The task is to pick from 11 crystals of space group C2/m that contain zinc one whose volume per atom is 20.169 Å³, to within 0.600 Å³. I run MACE-MPA-0 calculations in MACE 0.3.16 for one candidate after another.

The table lists the mean atomic mass, which I already have for all candidates.

```
candidate	mean atomic mass (u)
ZnCd5O6	60.29
MgZn2Cd2O5	45.99
ZnCd5S6	68.32
ZnSiO3	28.29
ZnCd5Se6	91.77
Mg4Zn3O7	28.95
Mg2Zn	38.00
ZnCd5Te6	116.09
Mg6ZnGeSe8	57.23
Zn6HgO7	50.35
Zn6CdO7	44.05
```

Earlier results for crystals of space group C2/m that contain zinc show that those with a higher mean atomic mass mostly have a larger volume per atom. I use this to choose the next candidate. For ZnCd5Te6, my first candidate, I obtain 29.751 Å³. To bring the value down I need a lower mean atomic mass, so I calculate ZnCd5S6 (68.32 u) and find 20.692 Å³. That matches the target of 20.169 Å³ within the tolerance, so I stop here.